# AlP (zinc blende): solving for the strain along [111] under uniaxial stress that yields a given electronic permittivity

The question here is at which strain along [111] under uniaxial stress the electronic permittivity of AlP (zinc blende) reaches 8.343, within 0.004. We answer it with LDA calculations in the unnamed code. The settings available for a run are 0, +1.2, +2.4 and +3.6 %, and nothing in between.

We start at 0 % and get 8.327.

With the first run at the end of the range already too low, every remaining candidate lies on one side. The workflow picks +1.2 % and obtains 8.342. This is within the tolerance of the target, so the search stops here.